**Candidates among crystals that contain titanium for a wanted degree of spin polarisation near the Fermi level**

I looked for a degree of spin polarisation near the Fermi level of 88 %, within 3 %, among 8 crystals that contain titanium. Each candidate was calculated in turn, using PBEsol in CP2K 2026.2. All crystal structures come from an earlier relaxation with r2SCAN. These are the known mean atomic masses of the candidates:

```json
[
  {"candidate": "LaMgTiO4", "structure": "I4mm", "mean atomic mass (u)": 39.3},
  {"candidate": "TiTa2Cr2C5", "structure": "I4/mmm", "mean atomic mass (u)": 57.4},
  {"candidate": "Sr2TiRuO6", "structure": "P4/mmm", "mean atomic mass (u)": 42.0},
  {"candidate": "TiVO4", "structure": "I-4m2", "mean atomic mass (u)": 27.1},
  {"candidate": "TiAl3Co3W", "structure": "R-3m", "mean atomic mass (u)": 61.2},
  {"candidate": "TiTaO4", "structure": "I-4m2", "mean atomic mass (u)": 48.8},
  {"candidate": "LaTiO3", "structure": "P3m1", "mean atomic mass (u)": 47.0},
  {"candidate": "TiFeO3", "structure": "R-3", "mean atomic mass (u)": 30.3}
]
```

For crystals that contain titanium, earlier results show a clear trend. A higher mean atomic mass usually means a lower degree of spin polarisation near the Fermi level. So I picked candidates with that in mind. The first candidate was LaTiO3. Its degree of spin polarisation near the Fermi level came out at 98 %. That is too high, so I picked a crystal with a higher mean atomic mass: TiTaO4, at 48.8 u. It gave 90 %. That matches 88 % within the tolerance. This is the one. It took two runs.